### Finding the strain along [1-100] under uniaxial stress that gives B (R-3m) a wanted maximum zone-centre phonon frequency without LO shift

For B (R-3m), we search for the strain along [1-100] under uniaxial stress that yields a maximum zone-centre phonon frequency without LO shift of 1190.11 cm⁻¹, allowing a deviation of 1.00 cm⁻¹. Each trial is a calculation with PBEsol in VASP. In answering it, we can draw only on calculations at -3, -1.5, 0, +1.5 and +3 %, the settings at which runs are possible.

We begin at 0 %, where the calculation yields 1182.70 cm⁻¹. The value so far lies below the target. Since one run cannot show the direction to go, we try +1.5 % next and obtain 1175.54 cm⁻¹. A linear estimate from the last two runs places the target at roughly -1.6 %, so the next run is at the nearest available setting, -1.5 %. It gives 1189.48 cm⁻¹. With this result inside the tolerance, the search stops, having taken three runs in total.

All of the calculations mentioned above appear in the table below, listed in the order in which they were run.

```
strain (%)  max. phonon at Γ, no LO shift (cm⁻¹)
0                                        1182.70
1.5                                      1175.54
-1.5                                     1189.48
```